**Which pressure gives the target lattice parameter b for RuAs2 (Pnnm)**

I searched for the pressure that gave RuAs2 (Pnnm) a lattice parameter b of 6.2151 Å within 0.0080 Å, calculating each setting with PBE in CP2K. I was limited to runs at 0, 4, 8 and 16 GPa, so no intermediate settings were tried.

My first run was at 0 GPa. It gave 6.2588 Å. The result so far was too high, and pressure usually shortens the lattice parameters. That pointed to 8 GPa as the next setting, which gave 6.1713 Å. A linear estimate from the previous two points gave about 4.0 GPa. I ran the nearest available setting, 4 GPa, which gave 6.2124 Å. Since that was close enough to 6.2151 Å, no further runs were needed.